# Search over pressure for a target maximum zone-centre phonon frequency without LO shift in Pt3Sn (Cu3Au type)

The question addressed here is what pressure gives Pt3Sn (Cu3Au type) a maximum zone-centre phonon frequency without LO shift of 184.24 cm⁻¹, within 1.00 cm⁻¹. It is answered by a sequence of r2SCAN calculations in VASP. Calculations are available only at the following settings: 0, 2.5, 5 and 7.5 GPa.

A first calculation at 5 GPa returns 182.11 cm⁻¹. This is below the target. Since a single run does not show which direction to take, a second run is made at 2.5 GPa. It gives 176.94 cm⁻¹.

The direction of the last step was wrong. A run on the opposite side, at 7.5 GPa, gives 187.04 cm⁻¹. The target of 184.24 cm⁻¹ is not reached within the tolerance at any available setting. It falls between the values obtained at 5 GPa and 7.5 GPa, which are neighbours in the list of settings. The setting 5 GPa gives the nearest value, 182.11 cm⁻¹, and linear interpolation suggests about 6.1 GPa for the target.